One at a time, 8 crystals of space group Pmn2_1 are calculated with LDA in SIESTA until one gives a band gap of 0.33 eV within 0.05 eV. The mean atomic mass of each candidate is already known and listed below.

\begin{tabular}{lr}
\hline
candidate & mean atomic mass (u) \\
\hline
GaAlN2 & 31 \\
WMoTe4 & 132 \\
Sn2SeS3 & 69 \\
Cu2ZnSnS4 & 55 \\
WMoS4 & 68 \\
TiNiSiGe & 52 \\
WMoSe4 & 99 \\
GaAlAs2 & 62 \\
\hline
\end{tabular}

Earlier results for crystals of space group Pmn2_1 indicate that those with a higher mean atomic mass mostly have a smaller band gap, which is used to guide the search.

The calculation for GaAlN2 comes first and returns 3.24 eV. Next is WMoSe4, whose mean atomic mass of 99 u is higher. Its result is 0.00 eV. Next is Sn2SeS3, whose mean atomic mass of 69 u is lower. Its result is 0.35 eV. With this, the crystal sought is found after three runs.